### Finding the strain along [100] under uniaxial stress that gives Ga3In2As3N2 (Imm2) the wanted uniaxial stress

Goal: find the strain along [100] under uniaxial stress at which Ga3In2As3N2 (Imm2) has a uniaxial stress of 1.13 GPa, give or take 0.10 GPa. Method: PBE in CP2K 2026.2. For this check, the available settings are -1, -0.5, +0.5 and +1 %, so the answer has to come from one of those.

Starting at −1 % gives −1.13 GPa. The value so far is too low. Since more stretching needs more tensile stress, the next run goes to −0.5 %, which gives −0.57 GPa. A straight line through the last two runs reaches the target at about +1.02 %. The nearest available setting is +1 %, which gives 1.08 GPa. That is within the tolerance, so the search stops here.